### Target Debye temperature of Ir (fcc) via control of share of Ir replaced by Co

Objective: find the share of Ir replaced by Co at which the Debye temperature of Ir (fcc) reaches 511 K within 5 K. Each run is a PBEsol calculation in VASP. Runs are available only at the following settings: 0, 25, 50, 75 and 100 %.

First run: setting 75 %, result 494 K. Since the value falls short of the target and a single point gives no slope, a run at 25 % follows. Result: 456 K.

A straight line through the last two runs reaches the target at about 97 %. The nearest available setting is 100 %, which gives 520 K. Result of the search: no suitable setting. The target value 511 K lies between the results for the neighbouring settings 75 % and 100 %. Of these, 100 % is closer, at 520 K. Interpolating linearly between them places the target near 91 %.